Which of 13 crystals of space group Pmma reaches a formation energy of −0.537 eV/atom, within 0.080 eV/atom? Each candidate is calculated in turn with r2SCAN in VASP. The mean nearest-neighbour distance of each candidate, known from earlier calculations, is listed below.

```json
[
  {"candidate": "TaMoN2", "mean nearest-neighbour distance (Å)": 2.1863},
  {"candidate": "AgHgSI", "mean nearest-neighbour distance (Å)": 2.5854},
  {"candidate": "NbNi", "mean nearest-neighbour distance (Å)": 2.6192},
  {"candidate": "BaSrZr2O6", "mean nearest-neighbour distance (Å)": 2.2079},
  {"candidate": "Ti2CoPd", "mean nearest-neighbour distance (Å)": 2.5410},
  {"candidate": "BaCuO2", "mean nearest-neighbour distance (Å)": 2.1260},
  {"candidate": "ZrHfTiAlN", "mean nearest-neighbour distance (Å)": 2.3196},
  {"candidate": "NbWCN", "mean nearest-neighbour distance (Å)": 2.1631},
  {"candidate": "NbMoN2", "mean nearest-neighbour distance (Å)": 2.2001},
  {"candidate": "NiMo", "mean nearest-neighbour distance (Å)": 2.5834},
  {"candidate": "NbAg", "mean nearest-neighbour distance (Å)": 2.7621},
  {"candidate": "Pt2SiGe", "mean nearest-neighbour distance (Å)": 2.4651},
  {"candidate": "AgW", "mean nearest-neighbour distance (Å)": 2.6903}
]
```

Since earlier results for crystals of space group Pmma mostly pair a larger mean nearest-neighbour distance with a higher formation energy, the search is steered accordingly.

The search starts with ZrHfTiAlN, which gives −1.088 eV/atom.

The result is too low, which points to a larger mean nearest-neighbour distance. The next candidate is therefore Ti2CoPd, with a mean nearest-neighbour distance of 2.5410 Å, and it gives −0.395 eV/atom.

A linear estimate from the last two results places the target near a mean nearest-neighbour distance of 2.4956 Å. The closest remaining candidate is Pt2SiGe (2.4651 Å), which gives −0.478 eV/atom.

This crystal matches the target, and the search ends here.